**Search among crystals that contain oxygen for a given density**

This search covers 12 crystals that contain oxygen. It seeks a density of 9.264 g/cm³ (tolerance 0.200 g/cm³) and calculates it with r2SCAN+D3(BJ) in the unnamed plane-wave code for one candidate at a time. The candidates and their known mean atomic masses:

\begin{tabular}{lrr}
\hline
candidate & structure & mean atomic mass (u) \\
\hline
BaO & NiAs type & 77 \\
Mg2SiO4 & P-3m1 & 20 \\
Lu2O3 & R-3 & 80 \\
SrO & rock salt & 52 \\
MgMn2O8 & P-3m1 & 24 \\
HfGeO4 & I4\_1/amd & 53 \\
Na2La2Ti3O10 & I4/mmm & 37 \\
V2O5 & P2\_1/m & 26 \\
H3C4S2NO & P-1 & 13 \\
LaAl2BiO6 & P4/nbm & 50 \\
Li2VO2F & C2/m & 19 \\
BaSnSeO2 & P4/mmm & 73 \\
\hline
\end{tabular}

Earlier results for crystals that contain oxygen show that those with a higher mean atomic mass mostly have a higher density. This guides the choice here. First: Na2La2Ti3O10, with a density of 4.994 g/cm³. The result falls short, so the search moves to a higher mean atomic mass: Lu2O3 (80 u) yields 9.261 g/cm³. This is the crystal that was sought, and the search ends.